The question is which of 10 crystals that contain niobium has a density of states near the Fermi level of 0.692 states/eV per atom within 0.030 states/eV per atom. To answer it, we calculate the density of states near the Fermi level with LDA in GPAW, taking the candidates one by one.

The following table summarises the mean nearest-neighbour distance for all candidates, as obtained in earlier calculations.

| candidate | mean nearest-neighbour distance (Å) |
|---|---|
| NbMoSiC (P3m1) | 2.275 |
| TiNb2C3 (Immm) | 2.170 |
| NbO2 (I4_1/amd) | 1.980 |
| Nb3C2 (P-3m1) | 2.144 |
| Sr2NbWO6 (P4/m) | 2.119 |
| NbMoSe2S2 (P3m1) | 2.451 |
| NbS2 (CdI2 type) | 2.446 |
| Nb4Al3 (P6/mmm) | 2.587 |
| Nb2N (P-31m) | 2.127 |
| YNbSe4 (P-6m2) | 2.690 |

Since earlier results for crystals that contain niobium mostly pair a larger mean nearest-neighbour distance with a higher density of states near the Fermi level, we can use the mean nearest-neighbour distance to steer the search among these candidates.

1. Beginning with YNbSe4, we find a density of states near the Fermi level of 1.117 states/eV per atom.
2. This is too high, so a crystal with a smaller mean nearest-neighbour distance is chosen next: NbMoSiC, with a mean nearest-neighbour distance of 2.275 Å. It gives 0.699 states/eV per atom.

This crystal thus meets the target of 0.692 states/eV per atom within the tolerance, and the search is complete after two runs.